Finding the thickness of a film with (010) faces that gives ZrO2 (P2_1/c) a chosen band gap

We seek the thickness of a film with (010) faces at which ZrO2 (P2_1/c) has a band gap of 2.14 eV, within 0.01 eV. The calculations use PBE in GPAW 26.7.0. The available settings are 5.2, 7.9, 10.5 and 13.1 Å. No others can be used.

At 10.5 Å, the first run yields 1.98 eV.

The result falls short of the target. We need a second point to see the trend. At 13.1 Å, the value is 1.96 eV.

The direction was wrong. The next setting is 5.2 Å, on the opposite side. It yields 2.14 eV.

This is within the tolerance. The search ends.

The runs are summarized in the following table. They appear in the order in which they were carried out.

| thickness (Å) | band gap (eV) |
|---|---|
| 10.5 | 1.98 |
| 13.1 | 1.96 |
| 5.2 | 2.14 |